The aim is to find the shear strain between [100] and [001] that brings the mean nearest-neighbour distance of InTe (I4/mcm) to 3.0675 Å, within 0.0008 Å. Each run is an optB88-vdW calculation in SIESTA 5.4.2. For reference, the available settings are 0, +1.5, +3 and +4.5 %, and no others.

The first run, at +4.5 %, gives 3.0641 Å. Since the first run already used the outermost setting and fell short, only one side of the range is left to try. With +3 %, the value comes out at 3.0680 Å. With this, the target of 3.0675 Å is reached within the tolerance, and no further runs are needed.